**Screening of crystals of two elements for a specified density**

The question is which of 13 crystals of two elements has a density of 4.3 g/cm³, within 0.6 g/cm³. The density is calculated with PBE in the unnamed code, one candidate at a time. The mean atomic mass of each candidate is already known and is listed in the following table.

```
candidate             mean atomic mass (u)
TeO (zinc blende)                    71.80
MgO (zinc blende)                    20.15
Ag2Sn (antifluorite)                111.48
PC5 (P-31m)                          15.17
W3N2 (R-3m)                         115.91
CsPt (WC type)                      164.00
Y3Si5 (P-62m)                        50.89
LiH2 (Fddd)                           2.99
Si6As (P6mm)                         34.78
Bi2F3 (R-3c)                         94.99
CuW4 (Cmme)                         159.78
Hg3O2 (R-3c)                        126.75
Ge7Sn (P-4m2)                        78.39
```

For crystals of two elements, earlier calculations indicate that the density is mostly higher where the mean atomic mass is higher. The search made use of this.

1. The search begins with CuW4, which gives 17.2 g/cm³.
2. Since the value exceeds the target, the next candidate is MgO, whose mean atomic mass is lower at 20.15 u. Its result is 2.7 g/cm³.
3. A linear estimate from the two latest results places the target near a mean atomic mass of 35.56 u. The nearest remaining crystal is Si6As (34.78 u), which yields 3.3 g/cm³.
4. According to a linear estimate, the target corresponds to a mean atomic mass of about 59.16 u. The candidate closest to this among those left is Y3Si5 (50.89 u), with a result of 4.3 g/cm³.

Y3Si5, at 4.3 g/cm³, fulfils the requirement, completing the search after four runs.